Target: a mean nearest-neighbour distance of 2.1370 Å, within 0.0070 Å. Candidates: 13 crystals of space group P4/mmm that contain oxygen. Each is calculated in turn with r2SCAN in the unnamed plane-wave code. For every candidate, the mean atomic mass is already known. It is listed below.

```
candidate    mean atomic mass (u)
Sr2CaHf3O9                  59.65
Ca2TiSnO6                   34.27
ZrTiO4                      33.85
Ba2NaTa3O10                 62.53
SrTiGa2O6                   37.09
BaSc2ZrO6                   41.45
LiNb2BiO6                   49.77
La2YSc3O9                   43.04
SrZr2PbO6                   57.33
LaLu2YO6                    67.38
Gd4BiSbO4                  102.37
Sc2SnPbO6                   51.18
SrCaTa2O6                   58.56
```

In earlier data on crystals of space group P4/mmm that contain oxygen, candidates whose mean atomic mass is higher mostly also have a mean nearest-neighbour distance that is larger. The next pick relies on this.

The search starts with ZrTiO4. The result is 2.1258 Å. The result is below the target. Ca2TiSnO6 has a higher mean atomic mass (34.27 u) and is tried next. It gives 2.0973 Å. Ca2TiSnO6 goes against the rule of thumb. Its result is further from the target. The mean atomic mass alone does not decide. The search continues. Since the value falls short, the next candidate is BaSc2ZrO6, whose mean atomic mass of 41.45 u is higher. The result is 2.1408 Å. This crystal meets the target. Done.